Finding the pressure that gives SiC (wurtzite) a chosen Debye temperature

The question is at which pressure the Debye temperature of SiC (wurtzite) reaches 1139.7 K, within 0.5 K. We answer it with PBEsol calculations in VASP. For this question, only the settings 0, 2, 4 and 6 GPa are open to us in the runs.

The first run, at 2 GPa, gives 1143.3 K. That is too high. With one run we cannot tell which way to go, so a second run is made at 6 GPa. It gives 1149.3 K. Drawing a straight line through the last two results, we expect the target near -0.4 GPa. The closest setting we can use is 0 GPa. It gives 1139.8 K. Since this value is within the tolerance, we stop here, after three runs.